Finding the biaxial strain in the (001) plane at which Ga2O3 (C2/m) reaches a target density

Calculations with MACE-MPA-0 in MACE are used to find the biaxial strain in the (001) plane at which the density of Ga2O3 (C2/m) equals 5.564 g/cm³ to within 0.010 g/cm³. Only the settings -1.6, -0.8, 0, +0.8 and +1.6 % were available for the runs.

At 0 %, the first run yields 5.696 g/cm³. It is known that stretching a crystal usually lowers its density. With the present value too high, the next run therefore uses +1.6 %, which yields 5.565 g/cm³. Since this result is close enough to the target of 5.564 g/cm³, the search ends.